Which of these 10 crystals of space group Immm reaches a maximum zone-centre phonon frequency without LO shift of 533 cm⁻¹, to within 20 cm⁻¹? Candidates were calculated one by one, PBE in SIESTA. For reference, here is the mean nearest-neighbour distance of every candidate, taken from earlier calculations:

| candidate | mean nearest-neighbour distance (Å) |
|---|---|
| Pt2W | 2.749 |
| K2ZnO2 | 2.299 |
| Ba3LaPb2 | 3.569 |
| Ba3LaBi2 | 3.608 |
| VPt2 | 2.702 |
| Sc2InN3 | 2.247 |
| Y2InN3 | 2.418 |
| Sc2BiN3 | 2.256 |
| K2MgO2 | 2.305 |
| SiSn3O8 | 1.933 |

In crystals of space group Immm, the mean nearest-neighbour distance and maximum zone-centre phonon frequency without LO shift have mostly moved in opposite directions in earlier results: a larger mean nearest-neighbour distance, a lower maximum zone-centre phonon frequency without LO shift. That is used to pick the next candidate.

1. The calculated maximum zone-centre phonon frequency without LO shift of SiSn3O8, the first candidate, is 771 cm⁻¹.
2. Too high, so next a crystal with a larger mean nearest-neighbour distance: VPt2 (2.702 Å), which gives 215 cm⁻¹.
3. Linear estimate from the last two points: mean nearest-neighbour distance about 2.262 Å. Nearest candidate left: Sc2BiN3 at 2.256 Å. Result: 497 cm⁻¹.
4. From a straight-line estimate the target should lie at a mean nearest-neighbour distance of about 2.199 Å. Next is Sc2InN3 (2.247 Å), giving 530 cm⁻¹.

This crystal meets the target within the tolerance. Total: four runs.